## Matching a required elastic constant C44 within crystals of space group R3m that contain nitrogen

The search covers 12 crystals of space group R3m that contain nitrogen, and ends when a candidate with an elastic constant C44 of 34.25 GPa, within 5.00 GPa, is found. Each PET-MAD-S 1.6 calculation is done in UPET. Previously calculated values of the formation energy are as follows for each candidate.

| candidate | formation energy (eV/atom) |
|---|---|
| Ga4SbAs4N | −0.18 |
| InBAsN | −0.19 |
| YSc2In2N5 | −1.25 |
| TiAlN2 | −1.51 |
| Y4GaN5 | −1.39 |
| YAlGa2N4 | −0.83 |
| Hg2NF | 0.11 |
| CaScGaN2 | −1.17 |
| Si3GeSn2N8 | −0.44 |
| ZrTi2Ta2N5 | −1.58 |
| Al4AsP2N | −0.64 |
| AlInB2N4 | −0.51 |

For crystals of space group R3m that contain nitrogen, previous results suggest that the elastic constant C44 is mostly lower when the formation energy is higher, and the candidates are chosen with this in mind.

First, TiAlN2 is calculated: 90.01 GPa. The result exceeds the target, so a crystal with a higher formation energy is needed. YAlGa2N4, with −0.83 eV/atom, gives 106.11 GPa. YAlGa2N4 goes against the expected trend, moving the result away from the target. Other factors besides the formation energy must matter. As the result is too high, the search moves to a higher formation energy, choosing Hg2NF (0.11 eV/atom). This gives 1.39 GPa. Drawing a straight line through the two latest results gives a formation energy of about −0.18 eV/atom. Ga4SbAs4N, with −0.18 eV/atom, is the nearest of those remaining and gives 29.36 GPa. This crystal is therefore the one that was looked for, and no further candidates need checking.